### Crystals of three elements: selection by formation energy

The aim was to find which of 14 crystals of three elements had a formation energy of −0.29 eV/atom, within 0.05 eV/atom. The formation energy was calculated with LDA in SIESTA for one candidate at a time.

For all candidates, the mean atomic mass was available beforehand. The values are listed below.

| candidate | mean atomic mass (u) |
|---|---|
| TaNb5W6 (Cm) | 145.71 |
| HfSnS4 (P-4m2) | 70.91 |
| HfSi3C4 (P3m1) | 38.85 |
| HfNb3O8 (Immm) | 48.77 |
| VWN2 (P-3m1) | 65.70 |
| TaNbSe8 (P422) | 90.56 |
| MnBi2Te4 (R-3m) | 140.47 |
| CuAgCl2 (P3m1) | 60.58 |
| Al2SeS2 (P-3m1) | 39.41 |
| CoPtSi2 (Pm) | 77.55 |
| Sn3SeS2 (P-3m1) | 83.20 |
| In4As3P (Amm2) | 89.38 |
| Zn6Te5Se (P31m) | 92.44 |
| In2CuAu (P-3m1) | 122.54 |

In earlier results for crystals of three elements, crystals whose mean atomic mass was higher mostly also had a higher formation energy. Candidates were chosen with this in mind. Starting with HfSnS4, the calculation gave −1.00 eV/atom. To raise the result, a candidate with a higher mean atomic mass was selected, namely Zn6Te5Se (92.44 u). It gave −0.29 eV/atom. The crystal was therefore the one sought, and the search concluded.